Tuning the mean nearest-neighbour distance of Al2O3 (R-3c) by biaxial strain in the (0001) plane

The biaxial strain in the (0001) plane is varied until the calculated mean nearest-neighbour distance of Al2O3 (R-3c) comes within 0.0010 Å of 1.8454 Å. All runs use PBEsol in VASP. Runs are restricted to the settings -2.25, -1.5, -0.75 and 0 %.

The first run, at -0.75 %, gives 1.8535 Å. At this stage the result was too high. It is known that stretching a crystal usually moves its atoms apart. Accordingly, the search moved to -2.25 %, where the calculated value was 1.8376 Å. Drawing a straight line through the two latest results gives about -1.51 % for the target. The run is made at -1.5 %, the nearest available setting, and yields 1.8454 Å. As this is within the tolerance of the target value, no further runs were made. The search required three runs.